Which share of Si replaced by W gives SiC (zinc blende) a lattice parameter a of 4.594 Å, within 0.010 Å? Calculations with PBEsol in GPAW 26.7.0 will tell us. The runs available to us cover 0, 25, 75 and 100 %, and nothing in between.

First we try 100 %, which gives 4.658 Å. Look at where we started: an end of the range, and the value was already too high. Only one direction is left, so we go to 25 %, which gives 4.477 Å. A linear estimate from the last two runs points to about 73 %. Taking the nearest available setting, 75 %, we get 4.594 Å. Here the result is inside the tolerance, and the search is done after three runs.